We want the biaxial strain in the (0001) plane at which ReTeS (R3m) has a density of 9.115 g/cm³, to within 0.010 g/cm³, and we find it with r2SCAN+D3(BJ) calculations in VASP. Runs are possible at -1, 0, +1 and +2 %, and at no other settings.

At 0 %, the first calculation comes out at 9.281 g/cm³.

The value so far is too high. Since stretching a crystal usually lowers its density, the next setting to try is +1 %, which gives 9.196 g/cm³.

A linear estimate from the last two runs points to about +2.0 %. The nearest setting we can use is +2 %, and it gives 9.117 g/cm³.

This meets the target of 9.115 g/cm³ within the tolerance, so no further runs are needed. In all, the search took three runs.